This entry records a search for the strain along [001] under uniaxial stress that brings the mean nearest-neighbour distance of MoO2 (P4_2/mnm) to 2.010 Å, with a tolerance of 0.001 Å. Each run uses PBE in Quantum ESPRESSO. Runs can be carried out at 0, +1.2, +2.4 and +3.6 %, and nowhere in between.

The search begins at 0 %, which gives 2.013 Å. With the first result too high at an end of the range, only one side of the settings was left to try. Setting +1.2 % came next and yielded 2.010 Å. That is close enough to the target of 2.010 Å, and the search stops after two runs.